Goal: a lattice parameter c of 5.06 Å ± 0.01 Å for MgZnO2 (P3m1), by varying the pressure. Calculations: vdW-DF-cx, SIESTA. Runs can be made at 0, 1.5, 3 and 6 GPa only.

The run at 1.5 GPa comes out at 5.10 Å. Pressure usually shortens the lattice parameters. With the value too high, the search moves to 6 GPa, which gives 4.98 Å.

A linear estimate puts the target at about 3.0 GPa, so 3 GPa is next and gives 5.06 Å. This lies within the tolerance. Done after three runs.